# Target formation energy among crystals of space group Pmm2

Among 10 crystals of space group Pmm2, one with a formation energy of -2.6445 eV/atom ± 0.1000 eV/atom is to be found. PBE calculations in VASP are made for one candidate at a time. From earlier calculations, the following values of mean nearest-neighbour distance are available for the candidates:

```
candidate,mean nearest-neighbour distance (Å)
Ca2ZrSnO6,2.107
TaNbP2,2.542
LiTi2BiO6,1.918
TiCu2W,2.668
Al3BAs2P2,2.306
MgZnCd2Te3Se,2.684
Fe3Ni5,2.487
Sr2ZrSnO6,2.216
BaCaCd2Si2,2.875
TiNbCo2,2.519
```

Previous calculations on crystals of space group Pmm2 mostly show a higher formation energy for those with a larger mean nearest-neighbour distance. The search was guided accordingly.

1. A first calculation for MgZnCd2Te3Se yields -0.6072 eV/atom.
2. The result is above the target. Sr2ZrSnO6, whose mean nearest-neighbour distance is smaller (2.216 Å), is calculated next, and -2.7362 eV/atom is obtained.

The search is complete at this point. The crystal sought is this one, found after two runs.